# Which biaxial strain in the (001) plane gives CoNi3Pd2 (Amm2) the wanted mean nearest-neighbour distance

Finding the biaxial strain in the (001) plane at which the mean nearest-neighbour distance of CoNi3Pd2 (Amm2) is 2.506 Å, within 0.001 Å, took several EAM calculations in LAMMPS, which I describe below. Runs are possible only at -3.6, -2.4, -1.2 and 0 %, so that is the set of settings to choose from.

I started at 0 % and got 2.528 Å. Since the value was too high and stretching a crystal usually moves its atoms apart, the sensible next step was −2.4 %. It gave 2.513 Å.

From a linear estimate based on the last two runs, the target should lie near −3.5 %, so I went to the nearest available setting, −3.6 %, and got 2.506 Å. Since this lies within the tolerance, the search was complete after three runs.

The runs I mentioned are gathered in the following table, in the same order as I ran them.

| strain (%) | mean nearest-neighbour distance (Å) |
|---|---|
| 0 | 2.528 |
| −2.4 | 2.513 |
| −3.6 | 2.506 |